The task is to find, among 15 crystals of four elements, a crystal with an elastic constant C11 of 62 GPa to within 10 GPa. Each candidate is calculated in turn with PET-OMat-S in UPET. The table below gives the mean nearest-neighbour distance of each candidate, taken from earlier calculations.

```
candidate,structure,mean nearest-neighbour distance (Å)
TiCrSiC,R3m,2.159
Ta2NbMoP4,P3m1,2.517
Mg6Zn2BN,P4/mmm,2.357
Na2FeCoAs2,P-4m2,2.566
CdCu2HgS4,P3m1,2.372
Li2TaAsO6,R3,1.898
Ni2AuPtSi2,P3m1,2.341
Co2NiPtAs2,P-62m,2.368
Nb3VWC5,R3m,2.186
CrCdTeSe,R3m,2.641
Si3GePbC5,R3m,1.931
Zr2Hf2VN5,R-3m,2.227
MnGaPtRu,F-43m,2.641
Al6Sb3As2P,P3m1,2.533
Ti6FeTeS,P-6,2.508
```

Previous results for crystals of four elements suggest that their elastic constant C11 mostly falls as the mean nearest-neighbour distance rises, being lower where the mean nearest-neighbour distance is larger. This relation guided which candidates were tried. The search starts with Ta2NbMoP4, for which the elastic constant C11 is 285 GPa. The value exceeds the target, so the next candidate has a larger mean nearest-neighbour distance. This is CrCdTeSe, with 2.641 Å, and it gives 60 GPa. The search thus ends with this crystal as the one that was sought.